Which of 9 crystals of space group I-4m2 has a Young's modulus of 93 GPa, to within 6 GPa? To answer this, candidates are calculated one after another with GFN1-xTB, using tblite 0.8.0.

For each candidate, the mean nearest-neighbour distance has been determined in earlier calculations. These values are as follows.

| candidate | mean nearest-neighbour distance (Å) |
|---|---|
| Si2Ge3Sn | 2.482 |
| Si2Sn | 2.502 |
| AlGa2P3 | 2.420 |
| B5SbAs2P2 | 2.031 |
| Al2In3P5 | 2.493 |
| Ga2InAs3 | 2.490 |
| NbSi4C5 | 1.941 |
| AlGa2AsP2 | 2.428 |
| Al3As2P | 2.397 |

Within crystals of space group I-4m2, earlier results suggest that the Young's modulus is mostly lower where the mean nearest-neighbour distance is larger. The candidates are chosen with this in mind. The first candidate is Si2Ge3Sn, whose Young's modulus comes out as 83 GPa. The last result is too low, so a crystal with a smaller mean nearest-neighbour distance was taken next: AlGa2AsP2, with a mean nearest-neighbour distance of 2.428 Å. It gave 90 GPa. The result matches the target of 93 GPa, so this is the crystal that was looked for.